This brief seeks the share of F replaced by Cl that brings the maximum zone-centre vibration frequency of CaF2 (Pnma) to 256.2 cm⁻¹ within 8.0 cm⁻¹, using PBEsol in the unnamed plane-wave code. Runs can be performed only at 0, 12.5, 62.5, 75 and 100 %.

The search starts at 0 %, which gives 417.5 cm⁻¹. Too high at the first, end-of-range setting. That leaves settings on one side only. The next, 12.5 %, gives 414.8 cm⁻¹. The last step helped but did not reach the target. The next run, at 62.5 %, gives 358.5 cm⁻¹. Not yet far enough, so the search continues to 75 %, which gives 345.5 cm⁻¹. The last step went the right way but not far enough, so the next run is at 100 %. It gives 250.9 cm⁻¹. The result is close enough to the target, and no further runs are needed.

All runs described above are listed below in the order in which they were carried out.

```
share replaced (%)  max. vibration at Γ (cm⁻¹)
0                                        417.5
12.5                                     414.8
62.5                                     358.5
75                                       345.5
100                                      250.9
```